**Search among crystals of space group Fd-3m that contain oxygen for a given minimum direct gap**

One candidate at a time, the minimum direct gap of 8 crystals of space group Fd-3m that contain oxygen is calculated with r2SCAN+D3(BJ) in the unnamed code until one lies within 0.070 eV of 1.315 eV. The table below lists the mean nearest-neighbour distance for each candidate, taken from earlier calculations.

```
candidate  mean nearest-neighbour distance (Å)
VAgO3                                   1.9841
AgPO3                                   1.8471
Y2Zr2O7                                 2.1291
La2Hf2O7                                2.1520
TaAgO3                                  2.1016
Sc2Zr2O7                                2.0998
Lu2Zr2O7                                2.1195
AgNbO3                                  2.1014
```

In earlier results for crystals of space group Fd-3m that contain oxygen, the minimum direct gap is mostly larger where the mean nearest-neighbour distance is larger. This is used to choose the next candidate. The first candidate is Sc2Zr2O7, with a minimum direct gap of 2.325 eV. Since the result is above the target, the next candidate has a smaller mean nearest-neighbour distance. The choice is VAgO3 (1.9841 Å), which gives 1.290 eV. Its value matches the target of 1.315 eV within the tolerance, so the search ends here.